**Screening crystals of three elements for a chosen minimum direct gap**

In this example we search 15 crystals of three elements for a minimum direct gap of 4.533 eV, allowing 0.200 eV, and we calculate the minimum direct gap of one candidate at a time with r2SCAN+rVV10 in VASP 6.6.1. The crystal structures used here had been relaxed beforehand with r2SCAN. The table below lists the mean atomic mass of every candidate, which is known in advance.

| candidate | mean atomic mass (u) |
|---|---|
| Ge4TeS3 (R-3m) | 64 |
| MoSnS4 (I-4) | 57 |
| ZnGa2S4 (I-4) | 48 |
| Pb3Te2S (I4/mmm) | 151 |
| Ga3InP4 (P-4m2) | 56 |
| Ag2PbO2 (I4_1/amd) | 91 |
| Rb5Sr2Bi3 (I4/mmm) | 123 |
| InPO4 (P3_121) | 35 |
| AlB4N5 (R3m) | 14 |
| SrAg2O2 (I4_1/amd) | 67 |
| Cd2P3I (C2/c) | 74 |
| SrZrO3 (Pnma) | 45 |
| SrHfO3 (cubic perovskite) | 63 |
| SrZrO3 (I4/mcm) | 45 |
| BaZrO3 (cubic perovskite) | 55 |

Within crystals of three elements, earlier results show that a smaller minimum direct gap is mostly found together with a higher mean atomic mass, and we let this guide the choice.

1. We start with Ag2PbO2, whose minimum direct gap comes out as 1.511 eV.
2. Since the value is too low, the search turns to a lower mean atomic mass, choosing InPO4 (35 u). It gives 3.840 eV.
3. A linear estimate from the last two results places the target near a mean atomic mass of 18 u. Among those left, AlB4N5 comes closest with 14 u, and the calculation gives 4.631 eV.

That falls within the tolerance, so the search ends here with this crystal after three runs.